## On the share of W replaced by Hf required for a given bulk modulus of W3MoN4 (Pmn2_1)

For W3MoN4 (Pmn2_1), the share of W replaced by Hf is sought at which the bulk modulus comes to 357.13 GPa, within 4.00 GPa. Each run is a calculation with PET-OMat-S in UPET 0.3.1. The set of settings at which calculations were possible is limited to 0, 33.3, 50, 83.3 and 100 %.

At 33.3 %, the initial run yields 334.17 GPa. This value is too low. Since a single run does not indicate in which direction to proceed, a second calculation is made at 83.3 %, which yields 288.73 GPa. A linear estimate from the last two runs places the target near 8 %. The closest setting that can be used is 0 %, and there the value is 356.62 GPa. With this result inside the tolerance, the search is complete after three runs.